The search covers 11 crystals that contain sulfur. The target is a density of 6.9 g/cm³ with a tolerance of 0.2 g/cm³, and each candidate is calculated singly with PBEsol in VASP 6.6.1. The following table gives the known mean atomic mass of each candidate.

```
candidate,structure,mean atomic mass (u)
Pb2SeSO6,Pm,62
AlAuHg2S4,I-42m,94
Mg2Cd2SO3,P4/mmm,44
HfAg4Se2S2,P-42_1m,92
RbLiS2,P3m1,39
Zn2Cd2Te2SeS,Amm2,90
ZnCd3SeS3,P1,72
Cu3PS4,Pm,44
AlMo4S8,F-43m,51
Li2S,P6_3/mmc,15
Cd3Se2S,Cmc2_1,88
```

In crystals that contain sulfur, the density has mostly increased with the mean atomic mass in earlier results. The search relies on this tendency when choosing candidates.

1. AlMo4S8 is calculated first. The result is 4.9 g/cm³.
2. The target lies above this value. The next crystal should have a higher mean atomic mass, and Cd3Se2S, at 88 u, is chosen. Its result is 5.4 g/cm³.
3. This result is too low. A crystal with a higher mean atomic mass is taken next. This is HfAg4Se2S2, with a mean atomic mass of 92 u, and it gives 6.6 g/cm³.
4. The value falls short of the target, so the search moves to a higher mean atomic mass. The next candidate, AlAuHg2S4, has 94 u. It yields 6.8 g/cm³.

The target is met by AlAuHg2S4, with 6.8 g/cm³. Altogether four runs were needed.